Matching a required volume per atom within crystals with the Heusler structure

Target: volume per atom of 18.62 Å³ (tolerance 0.30 Å³). Candidates: 13 crystals with the Heusler structure. Method: PBEsol, VASP, one candidate per run.

Known values of mean atomic mass for all candidates:

| candidate | mean atomic mass (u) |
|---|---|
| FeRu2Pb | 116.3 |
| NiRh2Sn | 95.8 |
| Mg2AgSb | 69.6 |
| MnCo2Si | 50.2 |
| ScAlNi2 | 47.3 |
| MgIr2Si | 109.2 |
| GaCu2Ir | 97.3 |
| Eu2AgGe | 121.1 |
| HfInAg2 | 127.3 |
| TiAlAu2 | 117.2 |
| LuPd2Pb | 148.8 |
| Ti2FeCo | 52.6 |
| Mg2AuAs | 80.1 |

Earlier results for crystals with the Heusler structure show that those with a higher mean atomic mass mostly have a larger volume per atom. This guides the choice of candidates.

1. For GaCu2Ir, the first candidate, the calculation gives 12.79 Å³.
2. The value is too low. LuPd2Pb, whose mean atomic mass is higher at 148.8 u, is calculated next and gives 18.94 Å³.
3. This is too high, so a crystal with a lower mean atomic mass is next: HfInAg2, with 127.3 u. It gives 18.50 Å³.

This crystal fits the search, which ends after three runs.